## Tuning the density of Mg2ZnCdO4 (Pm) by biaxial strain in the (001) plane

Target: a density of 4.718 g/cm³ within 0.005 g/cm³ for Mg2ZnCdO4 (Pm). Variable: biaxial strain in the (001) plane. Calculations: PBEsol, VASP 6.6.1. Given: calculations can be carried out at -0.8, 0, +0.8 and +1.6 % and at no intermediate or further setting.

First run, at 0 %: 4.681 g/cm³. Result so far: too low. Known relation: stretching a crystal usually lowers its density. Next setting accordingly: -0.8 %. Value: 4.715 g/cm³. This is close enough to the target, and the search ends here after two runs.